Crystals of space group P-6m2: picking a crystal by its band gap

We search 9 crystals of space group P-6m2 for a band gap of 0.30 eV within 0.05 eV, computing one candidate at a time with RPBE+D3 in GPAW 26.7.0. You start from structures that were already relaxed with PBE+D3(BJ). You start from the known mean atomic masses of the candidates, listed below.

```
candidate  mean atomic mass (u)
AlIn5N6                    57.1
AlB5N6                     13.8
AlBAsN                     31.7
InBAsN                     53.6
GaInS2                     62.2
GaInSe2                    85.6
GaInTe2                   109.9
AlGa5N6                    38.3
GaBAsN                     42.4
```

Earlier results for crystals of space group P-6m2 show that a higher mean atomic mass mostly goes with a smaller band gap. We use this to choose the next candidate.

You start with InBAsN, which gives 0.55 eV.

The value is too high. Next is GaInS2, whose mean atomic mass of 62.2 u is higher, and the result is 1.13 eV.

GaInS2 goes against the rule of thumb and takes the value further from the target. Clearly the mean atomic mass alone does not decide, and you carry on. Since the value exceeds the target, GaInSe2 comes next, with a higher mean atomic mass of 85.6 u. It gives 0.56 eV.

To bring the value down, you take GaInTe2, with a higher mean atomic mass (109.9 u), and obtain 0.32 eV.

That matches the target of 0.30 eV, and the search ends after four runs.